### Finding the biaxial strain in the (0001) plane that gives Ga6In2Se5S3 (P3m1) a chosen band gap

We want the band gap of Ga6In2Se5S3 (P3m1) to come to 1.49 eV, within 0.02 eV, and ask which biaxial strain in the (0001) plane achieves this. The answer comes from r2SCAN+D3(BJ) calculations in GPAW. Only the settings -2.25, -1.5, -0.75 and 0 % are open to calculation, and no values in between can be tried.

The search opens with a run at -0.75 %, which gives 1.30 eV. This is too low, and a single run does not tell us which way to go. A second run at 0 % gives 1.15 eV. A straight line through the last two runs reaches the target at about -1.70 %. The nearest setting available is -1.5 %, which gives 1.44 eV. Since we are closer but not yet there, the next run goes further, to -2.25 %. It gives 1.50 eV. That is close enough to the target of 1.49 eV, so we stop.